This search finds the strain along [100] under uniaxial stress for which the uniaxial stress of Ta3CN2 (C2/m) equals -1.9 GPa within 0.4 GPa. Calculations: PBEsol, VASP. The search is limited to -1, -0.5, +0.5 and +1 %. Runs at other settings are not possible.

At -1 %, the first run gives -3.8 GPa.

So far the result is too low. We know that more stretching needs more tensile stress. This points to -0.5 %, which gives -1.9 GPa.

That matches -1.9 GPa within the tolerance, and the search is done.